This work finds, by LDA calculations with CP2K, the biaxial strain in the (001) plane for which the density of NaMgAs (P4/nmm) equals 3.11 g/cm³ to within 0.01 g/cm³. The accessible settings are limited to -2, -1, 0, +1 and +2 %.

We start at 0 % and obtain 3.06 g/cm³. The value so far is too low. Since stretching a crystal usually lowers its density, the next run uses −2 % and gives 3.16 g/cm³. From a straight line through the two latest results, the target lies near −1.0 %. We use −1 %, the closest setting, and obtain 3.11 g/cm³. This lies within the tolerance of the target, so the search ends after three runs.